Take 12 crystals of space group P6/mmm. We're looking for a density of states near the Fermi level of 0.98 states/eV per atom, to within 0.03 states/eV per atom. We compute one candidate at a time, with rSCAN in GPAW 26.7.0. We already know the volume per atom of each candidate from earlier calculations. Here they are.

| candidate | volume per atom (Å³) |
|---|---|
| TaCu2 | 13.53 |
| Cu2W | 12.89 |
| TaB2 | 9.11 |
| AlB2 | 8.41 |
| HfC2 | 9.61 |
| LaZn5 | 17.74 |
| LaCu2 | 20.65 |
| Li2La | 27.21 |
| YSi2 | 19.03 |
| YGa2 | 20.84 |
| CaZn5 | 16.93 |
| Cu2Mo | 12.80 |

Earlier results on crystals of space group P6/mmm tell us something. Volumes per atom and densities of states near the Fermi level mostly rise together there. A larger volume per atom points to a higher density of states near the Fermi level. That guides the search.

Let's begin with TaCu2. We get 0.32 states/eV per atom.

The value is too low, so we move to a larger volume per atom. We take Li2La (27.21 Å³) and get 0.97 states/eV per atom.

So this is the crystal we were looking for.